We look for the crystal among 9 crystals of space group Fmm2 whose density of states near the Fermi level is 0.448 states/eV per atom, within 0.020 states/eV per atom, and calculate the density of states near the Fermi level of one candidate at a time with PBE in Quantum ESPRESSO.

Earlier calculations give the volume per atom of each candidate, as the table below lists.

```
candidate	volume per atom (Å³)
ZnRh2Ge3	16.0
Mn3CoB2	8.8
FePt3B2	11.8
CdRh2Pb3	22.0
Al3SbAs2P2	24.3
Ba2Ir2N3F3	20.0
CdRh2Ge3	17.0
CoNi3B2	8.7
Ba2Ru2N3F3	19.7
```

Earlier results indicate that, within crystals of space group Fmm2, the density of states near the Fermi level is mostly lower where the volume per atom is larger. This trend guides the selection.

For the first candidate, Ba2Ru2N3F3, the calculation gives 0.184 states/eV per atom.

The result falls short of the target. We turn to a crystal with a smaller volume per atom, CdRh2Ge3 with 17.0 Å³, and obtain 0.451 states/eV per atom.

The search therefore ends with this crystal, after two runs.